**Finding the biaxial strain in the (010) plane that gives Si5Ge6Sn (C2) a prescribed in-plane stress**

The question to be answered is at which biaxial strain in the (010) plane the in-plane stress of Si5Ge6Sn (C2) reaches -1.30 GPa, within 0.30 GPa. It is answered by calculations with PBE in VASP 6.6.1. The settings at which a calculation may be performed are restricted to -2, -1, +1 and +2 %.

At +1 %, the calculation yields 1.25 GPa.

It is known that more stretching needs more tensile stress. With the current value too high, the setting is therefore moved to -2 %, and -2.77 GPa is obtained.

A straight line through the last two runs reaches the target at about -0.9 %. The nearest available setting is -1 %, which gives -1.33 GPa.

The required value, -1.30 GPa, is reproduced within the tolerance, and the search is concluded.